The search covers 12 crystals of space group P2_1/m and seeks a volume per atom of 10.788 Å³, within 1.000 Å³, using PBE in the unnamed code for one candidate after another. The candidates and their known mean atomic masses are as follows.

| candidate | mean atomic mass (u) |
|---|---|
| Ga | 70 |
| Ba | 137 |
| RbBr | 83 |
| SbP | 76 |
| Zn | 65 |
| Mg | 24 |
| ZrNbTe3 | 113 |
| C | 12 |
| AlAu | 112 |
| AgCl | 72 |
| BN | 12 |
| ZrPdTe3 | 116 |

Earlier results for crystals of space group P2_1/m show that those with a higher mean atomic mass mostly have a larger volume per atom. This guides the choice of candidates.

The first result, for AgCl, is 22.097 Å³. The result exceeds the target. The search moves to a lower mean atomic mass and takes Mg (24 u), which gives 23.237 Å³. The result for Mg moves away from the target, against the rule of thumb, so the mean atomic mass does not settle the matter alone. Since the value lies above the target, the search picks C, whose mean atomic mass of 12 u is lower. It gives 11.282 Å³. The search ends here, after three runs, with this crystal as the answer.